At which biaxial strain in the (001) plane does the volume per atom of NaBr (rock salt) reach 26.9 Å³, within 0.1 Å³? I answer this with PBEsol calculations in SIESTA. Runs were possible only at 0, +1.5, +3 and +4.5 %, so the answer is limited to these settings.

At +3 %, the first result is 27.5 Å³. So far the result is too high, and stretching a crystal usually gives it more volume. I therefore tried +1.5 % next and got 26.9 Å³. This is within the tolerance, so I stopped after two runs.